The aim is to identify, among 13 crystals of space group C2 that contain nitrogen, a crystal with a band gap within 0.1 eV of 2.0 eV. The band gap is obtained with HSE06@PBE in GPAW for a single candidate at a time. All structures used here were first relaxed with PBEsol. Each candidate is listed below with its mean atomic mass, a quantity already known:

```
candidate     mean atomic mass (u)
NaLi3H8N4                      6.7
LiNb2AgN3F3                   40.0
InAlN2                        42.5
ZrHf2Si2GeN8                  49.2
Na3LiH8N4                      8.8
Si2Ge3PbN8                    42.4
SiGe2Sn3N8                    45.8
HfSi2Ge3N8                    40.3
Si2GeSn3N8                    42.6
Hf3Ge3N8                      61.8
Ga3In2N5                      50.9
NaLi2AgH8N4                   13.1
Zr3Si3N8                      33.6
```

The selection is guided by a trend found earlier for crystals of space group C2 that contain nitrogen: those with a higher mean atomic mass tend to have a smaller band gap.

For Si2GeSn3N8, the first candidate, the calculation yields 2.4 eV. This is too high, so a crystal with a higher mean atomic mass is taken next: Ga3In2N5, whose mean atomic mass is 50.9 u. It gives 1.7 eV. On a linear estimate from the two most recent results, the target corresponds to a mean atomic mass near 47.3 u. The closest remaining candidate is SiGe2Sn3N8, at 45.8 u. Its result is 2.1 eV. This crystal therefore meets the requirement, and the search ends.